For BiSbTe2Se (single layer), the question is at which biaxial strain in its plane the band gap reaches 0.80 eV, within 0.02 eV. Calculations with r2SCAN+D3(BJ) in VASP answer it one run at a time. The crystal structures used here had been relaxed beforehand with a different method, PBEsol. Only the following settings can be computed: 0, +1, +2 and +4 %.

The search opens at +4 %, with a result of 0.57 eV. The first run already used a setting at one end of the available range, and its result came out too low. That leaves only settings on one side to try, so the next run uses +1 %. It gives 0.91 eV. Drawing a straight line through the two most recent results points to about +2.0 %. We take the closest setting, +2 %, and get 0.79 eV. This is close enough to the target of 0.80 eV, so the search stops after three runs.